This section describes a search over 13 crystals of space group P3m1. The target is a refractive index of 2.668, with a tolerance of 0.060, and each refractive index is computed with PBEsol in VASP, one candidate at a time.

We start from results that are already available. Earlier calculations give the following values of band gap for the candidates.

| candidate | band gap (eV) |
|---|---|
| InSiCN | 1.6 |
| ScB3N4 | 1.5 |
| YAlP2 | 1.2 |
| MgBeCdS3 | 2.1 |
| YGaInN3 | 1.2 |
| CsTiTlF6 | 4.1 |
| LuAl3N4 | 2.8 |
| ZrHfTiPb3O9 | 2.8 |
| CaZn2Cd3S6 | 1.4 |
| YAlAs2 | 0.9 |
| CsTiTlBr6 | 1.5 |
| CsKSnF6 | 5.4 |
| CsTiTlCl6 | 2.2 |

In crystals of space group P3m1, as earlier results show, the refractive index mostly decreases as the band gap becomes larger. This served as our guide in the search.

The search begins with ZrHfTiPb3O9. Its refractive index is 2.570. The result is below the target. We therefore pick MgBeCdS3, whose band gap is smaller at 2.1 eV, and obtain 2.276. The result for MgBeCdS3 moved away from the target, against the rule of thumb, so the band gap is not all that counts. We continue the search. To bring the value up, we take YGaInN3, which has a smaller band gap (1.2 eV). This gives 3.128. A linear estimate from the last two results gives a band gap of about 1.7 eV. The closest remaining candidate is InSiCN, at 1.6 eV. It gives 2.703. Since this crystal meets the target, we stop here.